Among 15 crystals of three elements, one with a longitudinal speed of sound of 3.1 km/s within 0.1 km/s is sought. Each candidate is calculated separately using SevenNet-0 in SevenNet 0.13.0. The table below lists the mean nearest-neighbour distance of each candidate, taken from earlier calculations.

```
candidate         mean nearest-neighbour distance (Å)
HfTi2N3 (Immm)                                 2.1614
Mg2Cu3O5 (R3m)                                 1.9705
Ca3SnO (Pm-3m)                                 2.6217
Fe2Ni5Rh (Pmmm)                                2.4911
Li2GeS3 (Cc)                                   2.2820
LiErAg2 (P4/mmm)                               3.0185
Ga4Sb3P (P-43m)                                2.5348
Na3InO2 (Pmmm)                                 2.2902
Nb4As3P (P1)                                   2.5800
In4N3F3 (C2)                                   2.1844
Ni3RuSi4 (R3)                                  2.3764
NaHO (Pbcm)                                    1.4390
YNbO4 (P2/c)                                   1.9927
LiScO2 (Pnma)                                  2.0226
In4SiO8 (C2/m)                                 1.9873
```

Among crystals of three elements, a larger mean nearest-neighbour distance has mostly gone together with a lower longitudinal speed of sound in earlier results, and the choice was made accordingly.

For the first candidate, Mg2Cu3O5, the result is 5.7 km/s. The value is above the target, and LiErAg2, with a larger mean nearest-neighbour distance of 3.0185 Å, is tried next. It gives 3.2 km/s. The search ends here, as this crystal fits the target. In total, two runs were made.